### The band gap of crystals of space group Pm that contain sulfur and the choice of a suitable crystal

Among 11 crystals of space group Pm that contain sulfur, one is sought whose band gap equals 1.0 eV within 0.1 eV. The candidates are calculated one after the other with PBE in CP2K. For each candidate, the mean nearest-neighbour distance has already been calculated. The values are as follows.

```
candidate     mean nearest-neighbour distance (Å)
ScRh6C2S2                                   2.115
BaSr7Zn4S12                                 2.591
K2Y2S3O                                     2.659
Zn2Cd2Se3S                                  2.479
Rb2Y2S3O                                    2.697
Cd2Hg2TeSeS2                                2.647
Cs2Y2S3O                                    2.736
Cd3HgSe2S2                                  2.609
Re3MoSb2S4                                  2.437
HfMoS5                                      2.369
MgZnCd2TeS3                                 2.483
```

Among crystals of space group Pm that contain sulfur, a larger mean nearest-neighbour distance has in earlier results mostly gone with a larger band gap, and the search is guided accordingly.

The first crystal calculated is Re3MoSb2S4, with a result of 0.0 eV. As the value falls short of the target, the next candidate should have a larger mean nearest-neighbour distance. This is BaSr7Zn4S12, at 2.591 Å, which gives 2.4 eV. The last two results suggest, by a linear estimate, a mean nearest-neighbour distance of about 2.501 Å. MgZnCd2TeS3 is closest among those left, at 2.483 Å. It yields 1.1 eV. As this agrees with the target value of 1.0 eV within the tolerance, this crystal is the one sought.